Which biaxial strain in the (010) plane gives the target minimum direct gap for SnSiO4 (Cmmm)

To find out which biaxial strain in the (010) plane brought the minimum direct gap of SnSiO4 (Cmmm) to 2.35 eV (within 0.02 eV), I did a series of calculations in CP2K with PBE. The crystal structures had been relaxed with PBEsol before these calculations. The set of settings open to calculation was -1, -0.5, 0, +0.5 and +1 %, and nothing else.

I started at 0 %, which gave 2.11 eV. Too low, and one point was not enough to know the direction. A second run at +0.5 % gave 1.99 eV. The last two runs, joined by a straight line, pointed to about −1.00 %. The closest setting I could use was −1 %, and it gave 2.36 eV. With that run inside the tolerance, the search was complete after three runs.